Which share of Ti replaced by Zr gives TiSiO4 (P2) a density of 2.42 g/cm³, to within 0.03 g/cm³? Calculations with PBEsol in Quantum ESPRESSO are used to find out. Consider only 0, 33.3, 66.7 and 100 %, since runs at any other setting are not possible here.

We begin at 66.7 % and obtain 2.94 g/cm³. The value is above the target, and a single point gives no direction. We therefore try 100 %, which gives 3.01 g/cm³. Since the step increased the distance to the target, the next setting is 0 %, on the opposite side. It yields 2.44 g/cm³. This lies within the tolerance, and the search ends.